The density of crystals that contain chlorine and the search for a target value

To find the crystal among 9 crystals that contain chlorine whose density is 3.433 g/cm³, within 0.400 g/cm³, the candidates were calculated one by one with VASP 6.6.1 at the PBE level. Each candidate is listed below together with its mean atomic mass, which was known in advance.

```
candidate  structure  mean atomic mass (u)
Hf4Cl          Im-3m                   150
Li5Cl3        P6/mmm                    18
SnCl            Pmmm                    77
SnBrCl3          R3m                    61
SrBeCl4       P4/mmm                    40
RuH4Cl         P-43m                    23
LiCl            Pmmm                    21
W6Cl             R-3                   163
NbAgCl3     P6_3/mmc                    61
```

For crystals that contain chlorine, earlier results indicate that a higher mean atomic mass usually goes together with a higher density. This helped in deciding which candidate to try.

The first candidate is SrBeCl4, whose density comes out as 2.505 g/cm³.

As this is too low, a crystal with a higher mean atomic mass was needed, so SnBrCl3 (mean atomic mass of 61 u) came next and gave 3.292 g/cm³.

This is close enough to the target of 3.433 g/cm³, so this crystal is the one that was sought, found after two runs.